Matching a chosen band gap within crystals that contain zinc

This search goes through 12 crystals that contain zinc one at a time, calculating the band gap with PBE in CP2K, until one reaches 1.83 eV within 0.10 eV. Before these calculations, all structures were relaxed with PBEsol. Below, for each candidate, is its mean atomic mass, which is known beforehand.

| candidate | structure | mean atomic mass (u) |
|---|---|---|
| Zn2Hg2SeS3 | P3m1 | 88 |
| ZnCdSiTe4 | Aem2 | 102 |
| Mg2ZnSnO4 | I4mm | 37 |
| ZnCd3S4 | Pm | 66 |
| Mn3ZnAl5Cu3 | P4mm | 46 |
| TiZnO3 | R-3 | 32 |
| ZnCd2Se3 | P3m1 | 88 |
| ZnGa2Se2S2 | C2 | 61 |
| Zn3Ga2Pt3 | Pmm2 | 115 |
| La2NbZnO6 | P4/mmm | 53 |
| ZnAg2C4S4N4 | C2/c | 34 |
| Zn2Sb | P4/nmm | 84 |

For crystals that contain zinc, earlier data show a smaller band gap mostly accompanying a higher mean atomic mass. That trend informs which candidate comes next. The first candidate is ZnCd2Se3, and its band gap comes out as 0.66 eV. Below target, hence a candidate with a lower mean atomic mass: ZnGa2Se2S2, with 61 u, giving 1.83 eV. With 1.83 eV for ZnGa2Se2S2, the target of 1.83 eV is met, and the search ends after two runs.